The task is to find, among 11 crystals that contain antimony, a crystal whose isotopically pure lattice thermal conductivity at 300 K is 18.2 W/(m K) to within 0.7 W/(m K). Candidates are computed one by one with PBEsol in VASP.

The Debye temperature of each candidate is known from earlier calculations and is listed below.

| candidate | elastic Debye temperature (K) |
|---|---|
| Al4Sb3As (Amm2) | 299.2 |
| Ga4SbAsP2 (Pmm2) | 346.7 |
| Al3Ga3Sb5As (P3m1) | 272.5 |
| KSnSb (P6_3mc) | 176.8 |
| Al2InSb3 (P3m1) | 245.7 |
| Ga2InSb2As (I-4m2) | 239.8 |
| Ga5In3Sb8 (I-4m2) | 219.1 |
| ZrCoSb (half-Heusler) | 403.2 |
| AlGa2Sb2As (Imm2) | 286.3 |
| ScPtSb (half-Heusler) | 299.9 |
| Al3Sb2As (P3m1) | 305.1 |

Earlier results for crystals that contain antimony show that those with a higher Debye temperature mostly have a higher isotopically pure lattice thermal conductivity at 300 K. This guides the choice of the next candidate. The first candidate is Al3Sb2As, with an isotopically pure lattice thermal conductivity at 300 K of 27.5 W/(m K). Too high. The next candidate, Al2InSb3, has a lower Debye temperature (245.7 K) and gives 13.2 W/(m K). The linear estimate from the last two results places the target near a Debye temperature of 266.5 K. The closest remaining candidate is Al3Ga3Sb5As, at 272.5 K, which yields 19.5 W/(m K). The search ends without a match. On the results so far and the rule guiding the search, the crystal sought should have a Debye temperature between 245.7 K and 272.5 K, yet none of the untried candidates falls in that range. The closest result was that of Al3Ga3Sb5As, at 19.5 W/(m K).